# Pressure required for a target bulk modulus in MgO (rock salt)

The target is a bulk modulus of 168.59 GPa for MgO (rock salt), within 1.00 GPa, and the setting to be found is the pressure. All runs use PBEsol in VASP. Runs are possible at 0, 1.5, 3 and 4.5 GPa and at no other setting.

At 0 GPa, the first calculation gives 161.16 GPa.
The starting setting sat at the edge of what is available, and the value it produced is too low. That leaves only settings on one side. Running 3 GPa next gives 175.10 GPa.
The straight line through the last two points crosses the target at about 1.6 GPa. Running at 1.5 GPa, the closest available setting, gives 168.96 GPa.
This is within the tolerance, so the search ends here after three runs.